The maximum gap near the Fermi level of 13 germanium-doped crystals is calculated one candidate at a time, with PBEsol in Quantum ESPRESSO, until one reaches 0.887 eV within 0.100 eV.

For each candidate, the distance to the site's neighbours from earlier calculations is:

| candidate | crystal structure | defect | mean distance to neighbours (Å) |
|---|---|---|---|
| Al4As3P | R3m | Ge-doped, cell of 32 atoms | 2.45 |
| Si3Sn3N8 | Pm | Ge-doped, cell of 28 atoms | 1.89 |
| GaBP2 | P3m1 | Ge-doped, cell of 36 atoms | 2.28 |
| ZnSiN2 | R3m | Ge-doped, −1.2% biaxial strain in the (0001) plane, cell of 28 atoms | 2.22 |
| BaCd2P2 | P-3m1 | Ge-doped, cell of 30 atoms | 2.69 |
| SiB3 | Imma | Ge-doped, cell of 32 atoms | 2.11 |
| AlGa2AsP2 | P3m1 | Ge-doped, cell of 24 atoms | 2.43 |
| BN | wurtzite | Ge-doped, cell of 36 atoms | 1.81 |
| Al2GaP3 | C222 | Ge-doped, cell of 24 atoms | 2.39 |
| TiP2O7 | Pa-3 | Ge-doped, cell of 40 atoms | 1.73 |
| SnC | zinc blende | Ge-doped, cell of 32 atoms | 2.47 |
| Si4SnC5 | P3m1 | Ge-doped, cell of 30 atoms | 2.00 |
| VBS4 | I-4 | Ge-doped, cell of 30 atoms | 2.25 |

For germanium-doped crystals, earlier results link a larger distance to the site's neighbours to a smaller maximum gap near the Fermi level in most cases. The choice follows this rule. The first candidate is Ge-doped BaCd2P2, with a maximum gap near the Fermi level of 0.408 eV. The value lies below the target, so Ge-doped SnC is chosen for its smaller distance to the site's neighbours, 2.47 Å. It yields 0.286 eV. Ge-doped SnC gives a result further from the target, contrary to the rule of thumb. So more than distance to the site's neighbours matters. To raise the result, Ge-doped GaBP2 is chosen, whose distance to the site's neighbours is smaller (2.28 Å). Its value is 0.239 eV. The result for Ge-doped GaBP2 moved away from the target, against the rule of thumb, so distance to the site's neighbours is not all that counts. With the result below the target, we continue with Ge-doped SiB3, whose distance to the site's neighbours is smaller at 2.11 Å. It gives 0.915 eV. That is close enough to the target, and this crystal is the one looked for.